The biaxial strain in the (010) plane at which TiNi (P2_1/m) attains a given density

The question is at which biaxial strain in the (010) plane the density of TiNi (P2_1/m) reaches 6.740 g/cm³, within 0.010 g/cm³. Calculations with r2SCAN in the unnamed plane-wave code answer it. No settings other than -4.5, -3, -1.5 and 0 % were accessible to the calculations.

Starting at 0 %, the result is 6.547 g/cm³. The result is too low, and because stretching a crystal usually lowers its density, the search moves to −1.5 %, where the value is 6.639 g/cm³. By a linear estimate from the last two runs, the target lies at about −3.1 %. The nearest setting, −3 %, yields 6.739 g/cm³. This lies within the tolerance, and the search ends after three runs.